**A search by minimum direct gap among crystals with the rock-salt structure**

Which of these 12 crystals with the rock-salt structure has a minimum direct gap of 3.42 eV, within 0.20 eV? Each candidate is calculated in turn, with PBE in Elk. A relaxation with PBEsol preceded these calculations.

Known beforehand: the mean atomic mass of every candidate.

```
candidate  mean atomic mass (u)
MgTe                      75.95
NaH                       12.00
BaTe                     132.47
NaF                       20.99
MgS                       28.18
MgSe                      51.64
CaO                       28.04
YN                        51.46
KF                        29.05
SrSe                      83.30
RbH                       43.24
MgO                       20.15
```

For crystals with the rock-salt structure, a higher mean atomic mass mostly goes with a smaller minimum direct gap. We use this to pick the next candidate.

1. First candidate: MgTe, giving 2.33 eV.
2. Too low. Next comes a crystal with a lower mean atomic mass, MgSe (51.64 u). Result: 2.62 eV.
3. Since the result is too low, the next candidate has a lower mean atomic mass. This is KF, with 29.05 u. Its result: 6.34 eV.
4. Linear estimate from the last two results: a mean atomic mass of about 46.78 u. The nearest remaining candidate is RbH (43.24 u). Result: 2.90 eV.

The search ends without a match. The results so far and the search rule place the wanted mean atomic mass between 29.05 u and 43.24 u. No untried candidate has a mean atomic mass in that range. The closest result was that of RbH, at 2.90 eV.